Target band gap of Al2GaAs2P (Cm): scan over biaxial strain in the (001) plane

We searched for the biaxial strain in the (001) plane that brought the band gap of Al2GaAs2P (Cm) to 1.509 eV, within 0.010 eV, using r2SCAN calculations in VASP 6.6.1. The crystal structures had been relaxed beforehand with PBEsol. Only the settings -2.25, -1.5, -0.75 and 0 % were accessible to the calculations.

We started at 0 %, which gave 1.747 eV. The first result, obtained at the end of the available range, was too high. Only one direction was left to search, and −0.75 % was tried next. It gave 1.684 eV. From the last two runs, a linear estimate placed the target near −2.83 %. We used the closest available setting, −2.25 %, and obtained 1.512 eV. This was within the tolerance, and the search ended there.